## Sc2InN3 (P-3m1): solving for the biaxial strain in the (10-10) plane at a wanted volume per atom

The aim is the biaxial strain in the (10-10) plane at which Sc2InN3 (P-3m1) has a volume per atom of 11.59 Å³ (tolerance 0.03 Å³). Runs were done with PET-OMAD-S in UPET 0.3.1. Only -2, -1, 0, +1 and +2 % can be run, and nothing in between.

The initial calculation at +2 % gives 11.95 Å³. The last value is too high, and stretching a crystal usually gives it more volume. The next setting is therefore +1 %, with a result of 11.78 Å³.

Fitting a line through the last two results puts the target near −0.1 %. I ran the nearest setting, 0 %: 11.61 Å³. That is close enough to 11.59 Å³ to be within the tolerance, so no further runs are needed.